## Which of the crystals that contain germanium has the wanted maximum zone-centre phonon frequency without LO shift

The question was which of 12 crystals that contain germanium reaches a maximum zone-centre phonon frequency without LO shift of 834 cm⁻¹ within 20 cm⁻¹, and we answered it by calculating one candidate at a time with PET-MAD-S 1.6 in UPET.

Below, each candidate is shown with its known mean atomic mass.

```
candidate   structure  mean atomic mass (u)
Si4GeSnN8          Pm                    30
Ge7C            P-43m                    65
MgCu2GeSe4      I-42m                    67
GeSb2S4         I-4m2                    63
TaNbGe4          F222                    94
WSiGe2O8         Cmm2                    40
Pd2Pt4Ge3        Amm2                   135
Ge3C               Cm                    57
GeSiC2           P3m1                    31
Sr2PtGe3       P6/mmm                    98
TiTaSi2Ge2       F222                    72
Si6GeSn3          R3m                    60
```

The choice is guided by earlier results for crystals that contain germanium, in which a higher mean atomic mass mostly came with a lower maximum zone-centre phonon frequency without LO shift.

1. The search began with GeSiC2, with a result of 859 cm⁻¹.
2. Too high, so a higher mean atomic mass was needed next. WSiGe2O8, with a mean atomic mass of 40 u, yields 836 cm⁻¹.

The result falls within the tolerance, so this is the crystal the search was looking for.